## Reaching a target density for Zn11Cd (Pmm2) by adjusting the biaxial strain in the (100) plane

We want the density of Zn11Cd (Pmm2) to equal 7.364 g/cm³, within 0.008 g/cm³. The setting we vary is the biaxial strain in the (100) plane. Each run is a PBE calculation in VASP 6.6.1. Keep in mind that only a few settings are available. They are -0.5, 0, +0.5 and +1 %.

First we try +0.5 %. We obtain 7.304 g/cm³. The current value is too low. Here the physics helps, since stretching a crystal usually lowers its density. The next setting is therefore 0 %. It gives 7.346 g/cm³. We moved in the right direction, but not far enough. The next run is further on, at -0.5 %. It gives 7.387 g/cm³. Between -0.5 % and 0 % there are no more settings to try. The target of 7.364 g/cm³ sits between their two results. Both results fall outside the tolerance. We report 0 % as the closest, with 7.346 g/cm³. A straight line through both results meets the target near -0.22 %.